**Tuning the mean nearest-neighbour distance of ReW2MoS8 (single layer) by share of S replaced by Se**

Using MACE 0.3.16 with MACE-MPA-0, runs at several values of the share of S replaced by Se are made until the mean nearest-neighbour distance of ReW2MoS8 (single layer) is within 0.0040 Å of 2.4144 Å. Runs are available only at the following settings: 0, 12.5, 50, 87.5 and 100 %.

The first run, at 50 %, gives 2.4523 Å. The value is above the target, and a single run cannot tell the direction. A second run at 87.5 % gives 2.5001 Å.

A linear estimate from the last two runs points to about 20 %. The run is made at 12.5 %, the nearest available setting, and yields 2.4168 Å. This result is close enough to the target of 2.4144 Å, and the search stops after three runs.